To find the biaxial strain in the (001) plane at which ZnSe (zinc blende) has a minimum direct gap of 1.33 eV (within 0.01 eV), I ran a series of PBE calculations with FLEUR MaX-R8.1. Before these calculations, all structures had been relaxed with PBEsol. Runs are only possible at 0, +0.75, +1.5 and +2.25 %, so the answer has to come from one of those settings.

At 0 %, the first result is 1.37 eV.

The first run used the setting at the very end of the range, and its result was too high, so the search continued with the settings on the only side left, beginning with +0.75 %. It gave 1.31 eV. Since 0 % and +0.75 % are neighbours and their results fall on either side of 1.33 eV, there is no setting left between them to try. Neither is within the tolerance, so the best we can report is +0.75 % with 1.31 eV, along with a linear estimate of about +0.50 % for where the target would be reached.